Which of 10 sheets that contain tantalum has a work function of 5.13 eV, within 0.05 eV? Candidates are calculated one at a time with r2SCAN+rVV10 in VASP.

Previous calculations give the mean nearest-neighbour distance of all candidates. They are shown in the following table.

```
candidate                           form  mean nearest-neighbour distance (Å)
HfTaTe4                         2 layers                                2.822
HfTaTe2S2                   single layer                                2.597
TaSe2      turned 180°, Se over a hollow                                2.597
TaMoSe4                     single layer                                2.554
TaS2                            2 layers                                2.469
TaW3S8                          2 layers                                2.408
TaMoS4                      single layer                                2.426
TaWSeS3                         2 layers                                2.444
TaTe2                       single layer                                2.801
TaTeSe                      single layer                                2.661
```

For sheets that contain tantalum, earlier results link the mean nearest-neighbour distance to the work function. Those with a larger mean nearest-neighbour distance mostly have a smaller work function. The search makes use of this trend.

1. The first calculation, for HfTaTe2S2, gives 4.68 eV.
2. The value lies below the target. The next choice is TaS2, with a smaller mean nearest-neighbour distance of 2.469 Å. It gives 5.16 eV.

This value is within the tolerance. The search ends with this crystal, after two runs.